# Memo: strain along [010] under uniaxial stress needed to reach a target volume per atom for ZrTiO4 (C2/m)

Target: a volume per atom of 13.69 Å³ for ZrTiO4 (C2/m), within 0.01 Å³. The setting varied is strain along [010] under uniaxial stress, and the volume per atom is calculated with MACE-MPA-0+D3(BJ) using MACE. Runs are available only at 0, +0.8, +1.6 and +2.4 %.

First, at 0 %: 13.64 Å³. So far the value is too low, and stretching a crystal usually gives it more volume. On that basis +1.6 % is next. Outcome: 13.74 Å³.

Drawing a straight line through the last two results puts the target near +0.80 %. At +0.8 %, the nearest setting available, the result is 13.69 Å³. Result within tolerance: +0.8 %, giving 13.69 Å³. Runs made: three runs.

All runs described above are listed below in the order they were made.

\begin{tabular}{lr}
\hline
strain (\%) & volume per atom (Å³) \\
\hline
0 & 13.64 \\
1.6 & 13.74 \\
0.8 & 13.69 \\
\hline
\end{tabular}